**Finding the biaxial strain in the (0001) plane that gives Ni6MoSi6 (P6/mmm) the wanted density**

The question for this entry: at which biaxial strain in the (0001) plane does the density of Ni6MoSi6 (P6/mmm) reach 6.468 g/cm³, within 0.020 g/cm³? We answer it with MACE-MPA-0 calculations in MACE. Runs are possible only at -1.2, 0, +1.2 and +2.4 %.

Starting point: 0 %, which gives 6.715 g/cm³.
The current result is too high. It helps to recall that stretching a crystal usually lowers its density. Following that, we moved to +2.4 %, with a result of 6.465 g/cm³.
That is within the tolerance, so the search ends here.
For exactly 6.468 g/cm³, interpolation between the runs gives about +2.37 %.